# SrS (rock salt): the strain along [111] under uniaxial stress that gives a chosen mean nearest-neighbour distance

Calculations with LDA in ABINIT are used to find the strain along [111] under uniaxial stress that brings the mean nearest-neighbour distance of SrS (rock salt) to 2.957 Å, within 0.001 Å. Calculations can be done at -1.2, 0, +1.2 and +2.4 % and at no other setting.

At -1.2 %, the first run gives 2.947 Å. It is known that stretching a crystal usually moves its atoms apart. With the current value too low, the search continues at +1.2 %, which yields 2.956 Å. The result lies close enough to 2.957 Å, so the search stops after two runs.